At which biaxial strain in the (0001) plane does the density of BN (P6_3/mmc) come to 2.160 g/cm³, within 0.010 g/cm³? This is answered with rev-vdW-DF2 in VASP. Runs are available only at -1.5, 0, +1.5 and +3 %.

Starting at 0 %, the value is 2.307 g/cm³. The next run uses +3 % and gives 2.165 g/cm³. This choice follows from the last result, which was too high, and from the fact that stretching a crystal usually lowers its density. This is within the tolerance. The search ends here.